Goal: among 10 crystals of space group R-3, one with a band gap of 0.94 eV, within 0.10 eV. Candidates run one by one with rev-vdW-DF2 in Quantum ESPRESSO 7.5. Earlier calculations give the mean nearest-neighbour distance of each candidate:

| candidate | mean nearest-neighbour distance (Å) |
|---|---|
| SiSbS3 | 2.2894 |
| Sn2O3 | 2.1054 |
| MoSn2S6 | 2.4673 |
| Ge2O3 | 1.9272 |
| FePTe3 | 2.4867 |
| SbI3 | 3.0307 |
| AgBiP2Se6 | 2.3515 |
| GeSiO3 | 1.8285 |
| Se | 2.4329 |
| GeSbTe3 | 2.6896 |

In earlier results for crystals of space group R-3, the band gap is mostly smaller when the mean nearest-neighbour distance is larger. This is used to pick candidates.

Beginning with FePTe3, the result is 0.00 eV.

The result is too low, so SiSbS3 follows, its mean nearest-neighbour distance smaller at 2.2894 Å. Result 0.85 eV.

This crystal meets the target of 0.94 eV within tolerance. Search ends.